The task was to find the biaxial strain in the (10-10) plane at which the volume per atom of YScAlN3 (P3m1) reached 10.895 Å³, within 0.020 Å³. This was answered with calculations using PBEsol in Quantum ESPRESSO. The available settings were -2.4, -1.6, -0.8 and 0 %, and no runs were made at other values.

At 0 %, the first calculation gave 11.237 Å³. So far the value had been too high. It is established that stretching a crystal usually gives it more volume, so -0.8 % was chosen for the next run, and it gave 11.120 Å³. A straight line through the last two runs reached the target at about -2.34 %. The nearest available setting was -2.4 %, which gave 10.894 Å³. This met the requirement, and no further runs were made.

For reference, the runs described above are given below in the order in which they were performed.

| strain (%) | volume per atom (Å³) |
|---|---|
| 0 | 11.237 |
| -0.8 | 11.120 |
| -2.4 | 10.894 |